Search among crystals of two elements for a set density of states near the Fermi level

Among 9 crystals of two elements, one with a density of states near the Fermi level of 0.410 states/eV per atom (tolerance 0.010 states/eV per atom) is sought. The density of states near the Fermi level is calculated candidate by candidate using revPBE in FLEUR. The geometries come from an earlier relaxation with r2SCAN.

The candidates are listed below with their mean atomic mass, which is already known.

```
candidate,structure,mean atomic mass (u)
Nb3Sn,Pm-3n,99.36
AlRh,CsCl type,64.95
NbGe2,I4/mmm,79.39
MgZn2,cubic Laves,51.69
GaMo3,Pm-3n,89.39
NbGe2,P6_222,79.39
MoB,Cmcm,53.38
AlPd,CsCl type,66.70
NbAs,P6_3/mmc,83.91
```

The choice is guided by earlier results for crystals of two elements: in these, the density of states near the Fermi level is mostly higher where the mean atomic mass is higher. First, Nb3Sn is calculated: 1.472 states/eV per atom. The value is above the target. The next candidate has a lower mean atomic mass: MgZn2, at 51.69 u, which gives 0.236 states/eV per atom. A linear estimate from the last two results points to a mean atomic mass of roughly 58.40 u. The closest remaining candidate is MoB, at 53.38 u, which gives 0.451 states/eV per atom. The search ended without a match. Going by the results so far and the rule that guided the search, the wanted crystal should have a mean atomic mass between 51.69 u and 53.38 u, but none of the untried candidates falls within that range. The closest result was that of MoB, at 0.451 states/eV per atom.